We looked for a crystal with a maximum zone-centre phonon frequency without LO shift of 342.48 cm⁻¹, within 4.00 cm⁻¹, among 10 crystals of space group Cm that contain arsenic. Each candidate was calculated in turn with PBEsol in VASP.

Values of the bulk modulus, known for each candidate from earlier work, are given in the table below.

```
candidate    bulk modulus (GPa)
Al2GaAs2P                  76.3
Al2InSb2As                 54.5
In4SbAsP2                  55.9
TaNb3As2P2                192.7
Al2In3SbAs4                59.5
Ga5As3P2                   75.3
Ga5InSb3As3                56.3
Ga3SbAsP                   66.8
Al4SbAs3                   66.0
Al2AsP                     79.3
```

The selection was guided by earlier results for crystals of space group Cm that contain arsenic, in which the maximum zone-centre phonon frequency without LO shift was mostly higher where the bulk modulus was higher.

Starting with Al2InSb2As, the calculation gave 336.81 cm⁻¹.

Since the result was too low, the search moved to Al2In3SbAs4, a crystal with a higher bulk modulus of 59.5 GPa. Its value was 340.57 cm⁻¹.

This crystal matched the target, and the search was complete after two runs.